Which biaxial strain in the (001) plane gives Bi2SeO2 (I4/mmm) a band gap of 0.333 eV, to within 0.020 eV? This is determined by calculations with PBEsol in VASP 6.6.1. The choice of setting is restricted to -1.6, -0.8, 0, +0.8 and +1.6 %.

At -0.8 %, the result is 0.537 eV. This is above the target. One run does not show which way to go, so a second run is made at 0 %. It gives 0.436 eV.

A linear estimate from the last two runs puts the target near +0.82 %. The next run is at +0.8 %, the closest setting available, and gives 0.336 eV. This matches the target within tolerance. Three runs in total.

The table lists every run above in the order of execution.

| strain (%) | band gap (eV) |
|---|---|
| -0.8 | 0.537 |
| 0 | 0.436 |
| 0.8 | 0.336 |